The task was to find the pressure at which the minimum direct gap of H5C9SClO (P-1) reached 1.151 eV, within 0.010 eV. This was determined with optB86b-vdW calculations in VASP. Before these calculations, all structures were relaxed with r2SCAN+D3(BJ). The calculations could be set up at 0, 2, 4 and 8 GPa and at no other settings.

The search started at 0 GPa, which gave 1.291 eV. The initial setting was at one end of the range, and the result was too high. All remaining candidates lay on one side of it. The next run used 4 GPa and gave 1.145 eV. The tolerance was met, and the search ended here.